For ZnTe (zinc blende), the share of Zn replaced by Be giving an electronic permittivity of 7.003 within 0.050 is located by calculations with r2SCAN+D3(BJ)-ATM in the unnamed code. Runs can be performed at 0, 25, 50, 75 and 100 %, and at no other setting.

At 50 %, the first run yields 7.358. Too high so far. The direction cannot be inferred from a single run, so the next run is at 75 %, with a result of 7.141.

Linear estimation from the last two runs places the target near 91 %. The closest available setting, 100 %, gives 6.907. Neither 75 % nor 100 % gives a result within the tolerance of the target value, although the target of 7.003 lies between their results and no setting lies between them. The best available result is 6.907, at 100 %. By linear interpolation, the target would be reached near 90 %.

The following table summarizes every run described in the text, in the sequence in which it was performed.

```
share replaced (%)  electronic relative permittivity
50                                             7.358
75                                             7.141
100                                            6.907
```